We searched for the biaxial strain in the (0001) plane that brings the minimum direct gap of Al2InN3 (P3m1) to 1.608 eV within 0.009 eV, using r2SCAN+rVV10 in VASP 6.6.1. Structures were relaxed beforehand with PBEsol. Runs are available only at -3, -1.5, 0, +1.5 and +3 %.

The first run, at 0 %, gives 1.581 eV. Since the value is too low and one run leaves the direction open, we test +1.5 % and get 1.627 eV. The target of 1.608 eV falls between the results for 0 % and +1.5 %, two adjacent settings, and neither result is within tolerance. So no setting fits. The closest is +1.5 % (1.627 eV), and a straight line between the two meets the target at roughly +0.9 %.